The question is which of 9 crystals of space group P4/mmm reaches a formation energy of −0.6774 eV/atom, with a tolerance of 0.0600 eV/atom. PBE calculations in CP2K test one candidate at a time.

The following values of mean nearest-neighbour distance for the candidates come from earlier calculations.

| candidate | mean nearest-neighbour distance (Å) |
|---|---|
| MgCdO2 | 2.3017 |
| CoRuSi4 | 2.3385 |
| TiAl2Ru3 | 2.6202 |
| MnFeNi6 | 2.5117 |
| HfNbC2 | 2.2779 |
| Ca2TiGeO6 | 2.0618 |
| TiNbAl2 | 2.8308 |
| CaRuSO2 | 2.2179 |
| Cd7Pb | 3.1931 |

Among crystals of space group P4/mmm, a larger mean nearest-neighbour distance mostly goes with a higher formation energy, according to earlier results. The choice of candidate follows this.

The first candidate is TiNbAl2, and its formation energy comes out as −0.3603 eV/atom. That is too high, so a crystal with a smaller mean nearest-neighbour distance comes next: TiAl2Ru3, with 2.6202 Å. It gives −0.7011 eV/atom. This crystal meets the target within the tolerance, which ends the search.